# Crystals that contain indium: a search by effective hole mass

We search 10 crystals that contain indium for one with an effective hole mass of 0.103 mₑ, allowing 0.010 mₑ either way. Each candidate is calculated on its own, with PBE in GPAW. Before these calculations, the crystal structures had been relaxed with a different method, PBEsol. Here is the minimum direct gap for each candidate, as found in earlier calculations:

| candidate | structure | minimum direct gap (eV) |
|---|---|---|
| Y2Ga3InN6 | P31m | 1.3 |
| SrIn2P2 | P6_3/mmc | 0.4 |
| Ga3In5S8 | C2 | 1.0 |
| AlGa4InAs2P4 | Cm | 1.3 |
| InP | zinc blende | 0.7 |
| Al3InCd2Se8 | C2 | 1.8 |
| GaInN2 | P-4m2 | 0.4 |
| AlGaIn4P6 | Cm | 1.1 |
| GaIn5P6 | P3m1 | 0.6 |
| Ga2InP3 | Cm | 1.2 |

Here is a helpful pattern from earlier results: among crystals that contain indium, the minimum direct gap and the effective hole mass mostly rise together. So we let the minimum direct gap guide our choice.

For Ga3In5S8, the first one we try, the effective hole mass is 0.359 mₑ. That is too high, so next we try a crystal with a smaller minimum direct gap: InP, whose minimum direct gap is 0.7 eV. It gives 0.133 mₑ. A straight line through the last two results puts the target at a minimum direct gap of about 0.7 eV. Of the crystals left, GaIn5P6 comes nearest, with 0.6 eV, and it gives 0.147 mₑ. The value for GaIn5P6 went the wrong way, even though its minimum direct gap suggested otherwise. So the minimum direct gap is not all that counts, and we continue. Since the result is too high, the next candidate should have a smaller minimum direct gap. We take SrIn2P2 (0.4 eV) and get 0.104 mₑ. We have found our crystal, so the search is finished.